Out of 10 crystals that contain lead, we want the one with a minimum direct gap of 1.139 eV, give or take 0.100 eV. Each candidate gets its own LDA run in VASP 6.6.1. Before these runs, the structures had already been relaxed, using r2SCAN. The table lists the mean atomic mass for each candidate. We have those numbers already.

| candidate | structure | mean atomic mass (u) |
|---|---|---|
| ZrAl2PbO6 | P4/mmm | 45 |
| Si7PbC8 | Pm | 31 |
| Li2PbF6 | P321 | 37 |
| Ba2HfPbO6 | P4/mmm | 76 |
| TiAl2PbO6 | P4/mmm | 41 |
| BaZr2PbO6 | I-42m | 62 |
| SrTi2PbO6 | Pmm2 | 49 |
| SnPb3Te2Se2 | C2/m | 144 |
| Pb2TeS | R-3m | 144 |
| CaTi2PbO6 | Pmm2 | 44 |

We look at earlier results for crystals that contain lead. Those with a higher mean atomic mass mostly show a smaller minimum direct gap. So we choose with that in mind.

Let's begin with Li2PbF6. We get 3.390 eV. Above target. Next is SnPb3Te2Se2, whose mean atomic mass is higher, at 144 u. We get 0.248 eV. That's below the target. We go for a lower mean atomic mass: Ba2HfPbO6, with 76 u. Result: 0.819 eV. Put a straight line through the last two results. It puts the target at a mean atomic mass of about 38 u. Of those left, TiAl2PbO6 comes closest, at 41 u. It gives 0.961 eV. Here is where the search stands after four runs. Going by the results and the rule that guided us, the crystal we want should have a mean atomic mass between 37 u and 41 u. No candidate left to try sits in that window. The closest result was for TiAl2PbO6, with 0.961 eV.